The aim is the thickness of a film with (10-10) faces at which the work function of CuAuSb2 (P-3m1) comes to 4.487 eV, within 0.010 eV. The runs use r2SCAN in VASP. Before these calculations, all structures had been relaxed with PBEsol. The accessible settings are limited to 3.7, 7.4, 11.1 and 14.9 Å.

Run one, at 7.4 Å: 4.401 eV.

One run cannot show the direction for a value below the target. A run at 14.9 Å is added and gives 4.511 eV.

With the target bracketed by 7.4 Å and 14.9 Å, the next setting is 11.1 Å, which yields 4.486 eV.

The result lies close enough to 4.487 eV, within the tolerance, and the search is complete.